For Cd4Te2SeS (Pm), the question was at which biaxial strain in the (001) plane its strain normal to the plane would equal −1.2 %, within 0.3 %. It was answered with PBEsol calculations run in VASP. Only -2.4, -1.2, +1.2 and +2.4 % were available as settings for the runs.

The starting point was −2.4 %, where the value came out as 2.7 %. At this point the result was too high. It is known that a crystal that is stretched in a plane usually gets thinner across it, so the search moved to +1.2 %. This gave −1.3 %. This met the target within the tolerance. In all, two runs were made.